Calculations with PET-OMat-S in UPET were used to establish the share of C replaced by Ge at which C (diamond) attained a volume per atom of 5.5 Å³, with a tolerance of 0.9 Å³. The grid of settings comprised 0, 25, 62.5, 87.5 and 100 % only.

A first calculation was made at 100 % and gave 24.0 Å³. The starting run was made at the end of the available range, and its value was too high. Only settings on one side were left, and 87.5 % was tried next. It gave 20.5 Å³. A linear estimate from the last two runs placed the target near 34 %, so the next run was made at 25 %, the closest available setting. It gave 8.7 Å³. The straight line through the previous two runs crossed the target at about 8 %. At 0 %, the setting nearest to this, the value was 5.7 Å³. This agreed with the target of 5.5 Å³ within the tolerance, and no more runs were needed after four runs.